Using LDA in VASP 6.6.1, we calculate the minimum direct gap of 13 crystals of space group Pm one at a time until one reaches 3.35 eV, within 0.09 eV. All calculations start from crystal structures that were first relaxed with PBEsol.

We start from the mean atomic mass of the candidates, which is known and listed here.

```
candidate    mean atomic mass (u)
Mg2Cd3Hg3O8                    70
Si2Ge3SnN8                     36
ZrSi2Ge3N8                     34
Al3InAs3P                      56
Ge3Sn3N8                       49
Mg2Zn3Cd3O8                    44
Cd4Te3Se                      114
HfSi2Ge3N8                     40
Mg2Sn2SeS3                     58
Si3Ge3N8                       30
TiSi2Ge3N8                     31
ZrTi2Pb3O9                     64
MgZnCd2S4                      55
```

For crystals of space group Pm, earlier results indicate that the minimum direct gap is mostly smaller where the mean atomic mass is higher. This relation helps in choosing which candidate to try.

1. A first calculation on Mg2Sn2SeS3 yields 0.54 eV.
2. This is too low, so a crystal with a lower mean atomic mass is chosen next: Si3Ge3N8, with a mean atomic mass of 30 u. It gives 3.32 eV.

The value for Si3Ge3N8, 3.32 eV, lies close enough to 3.35 eV, which concludes the search after two runs.